At which pressure does the volume per atom of H4C9N2O (C2/m) come to 8.31 Å³, within 0.08 Å³? This is determined here with r2SCAN+D3(BJ) calculations carried out in the unnamed plane-wave code. Only the settings 0, 2, 4 and 6 GPa are available for the runs.

The search begins at 6 GPa, where the result is 7.95 Å³. So far the value is too low. Since pressure lowers the volume per atom, the next setting should lie on the side that corrects this, and 4 GPa was chosen. It gave 8.28 Å³. This result lies close enough to the target, so no further runs are needed.